# Search over biaxial strain in its plane for a target band gap of BiSb3Te4Se2 (single layer)

Calculations with PBE in GPAW were used to find the biaxial strain in its plane giving BiSb3Te4Se2 (single layer) a band gap of 0.62 eV, within 0.01 eV. Runs were possible only at the following settings: -0.5, 0, +0.5 and +1 %.

The run at 0 % came first and gave 0.66 eV. The result exceeded the target, but a single run gave no direction. A second run at +1 % gave 0.57 eV.

A linear estimate from the last two runs put the target at about +0.44 %. The run was made at +0.5 %, the nearest available, and gave 0.61 eV. The result fell within the tolerance, and no further runs were needed.